Which of 11 crystals that contain germanium has a formation energy of -0.4775 eV/atom, within 0.0500 eV/atom? The formation energy is calculated with PBEsol in VASP, one candidate at a time. Earlier calculations provide the volume per atom for each candidate, as listed in the table.

```json
[
  {"candidate": "Si2GePb3N8 (Pm)", "volume per atom (Å³)": 14.08},
  {"candidate": "Ti4Pt4Si3Ge (P-43m)", "volume per atom (Å³)": 16.76},
  {"candidate": "CdGeAs4P2 (P-6m2)", "volume per atom (Å³)": 18.74},
  {"candidate": "Sc2GeTe4 (R-3m)", "volume per atom (Å³)": 28.86},
  {"candidate": "ZrTaGe2 (P4/mmm)", "volume per atom (Å³)": 18.56},
  {"candidate": "Ti2SiGe (Pmmm)", "volume per atom (Å³)": 14.85},
  {"candidate": "NiPtSiGe (P2_1)", "volume per atom (Å³)": 13.82},
  {"candidate": "SiGePb (Imma)", "volume per atom (Å³)": 27.11},
  {"candidate": "LiIn2Ge (F-43m)", "volume per atom (Å³)": 21.45},
  {"candidate": "Hf2ZnGeO6 (R3)", "volume per atom (Å³)": 12.03},
  {"candidate": "Si7Ge (R3)", "volume per atom (Å³)": 18.30}
]
```

The choice follows a trend seen in earlier results for crystals that contain germanium. Those with a larger volume per atom mostly have a higher formation energy.

We start with Si2GePb3N8. The calculated formation energy is 0.1748 eV/atom.

Too high. The next candidate should have a smaller volume per atom. Hf2ZnGeO6, at 12.03 Å³, gives -2.5819 eV/atom.

The last two results define a straight line. It meets the target at a volume per atom of about 13.59 Å³. NiPtSiGe, at 13.82 Å³, is nearest among those left. It yields -0.3746 eV/atom.

The search aimed at -0.4775 eV/atom. From the results and the guiding rule, the volume per atom of the wanted crystal should fall between 12.03 Å³ and 13.82 Å³. No untried candidate lies there. The value for NiPtSiGe, -0.3746 eV/atom, came closest. The search therefore ended without a result.